Finding the pressure that gives Mo4Te4Se3S (Cm) a chosen density

At what pressure does the density of Mo4Te4Se3S (Cm) reach 7.6 g/cm³, to within 0.1 g/cm³? We answer this with calculations using r2SCAN+rVV10 in VASP. We can carry out runs at 0, 2, 4, 6 and 8 GPa and at no other settings.

We begin at 0 GPa and obtain 7.0 g/cm³. So far the value is too low. Physics gives a clear hint here: pressure raises the density. Following that hint, we move to 4 GPa and obtain 7.6 g/cm³. The search is finished, since this value is close enough to 7.6 g/cm³. It took two runs.